## Finding the biaxial strain in the (001) plane at which Sc3AlN4 (Cmmm) reaches a target strain normal to the plane

We look for the biaxial strain in the (001) plane at which Sc3AlN4 (Cmmm) has a strain normal to the plane of -0.3 %. A difference of 0.1 % is allowed. The runs use RPBE in SIESTA 5.4.2. Only a fixed set of settings can be used. These are -1.6, -0.8, +0.8 and +1.6 %.

The first setting is +1.6 %. It gives -0.6 %. With the value too low, and knowing that a crystal that is stretched in a plane usually gets thinner across it, we choose -0.8 %. This run gives 0.4 %. We draw a straight line through the last two results. It meets the target near +0.88 %. We run at +0.8 %, the closest setting, and get -0.3 %. It is within the tolerance. So three runs were enough to reach the target.